Target: ionisation energy of 7.259 eV (tolerance 0.060 eV). Candidates: 10 sheets that contain sulfur. Method: HSE06@PBE, GPAW, one candidate per run. Before the property calculations, each structure was relaxed with PBE+D3(BJ). Values of the band gap, known from earlier calculations, are:

```json
[
  {"candidate": "ZrHf3Se4S4", "form": "single layer", "band gap (eV)": 1.54},
  {"candidate": "Pd3P2S8", "form": "2 layers", "band gap (eV)": 2.75},
  {"candidate": "CaBiS2F", "form": "single layer", "band gap (eV)": 1.15},
  {"candidate": "Bi4Te4SeS", "form": "single layer", "band gap (eV)": 1.44},
  {"candidate": "SnS2", "form": "turned 180°, S over S", "band gap (eV)": 2.24},
  {"candidate": "HgSbS3", "form": "single layer", "band gap (eV)": 2.17},
  {"candidate": "Ga2In2TeS3", "form": "single layer", "band gap (eV)": 1.89},
  {"candidate": "AsPS3", "form": "2 layers", "band gap (eV)": 2.72},
  {"candidate": "W2MoSe2S4", "form": "single layer", "band gap (eV)": 2.33},
  {"candidate": "MoS2", "form": "2 layers", "band gap (eV)": 1.77}
]
```

Earlier results for sheets that contain sulfur show that those with a larger band gap mostly have a higher ionisation energy. This guides the choice of candidates. For Ga2In2TeS3, the first candidate, the calculation gives 5.846 eV. The value is too low. Pd3P2S8, whose band gap is larger at 2.75 eV, is calculated next and gives 7.219 eV. The result matches 7.259 eV, so this crystal is the one sought. The search ends after two runs.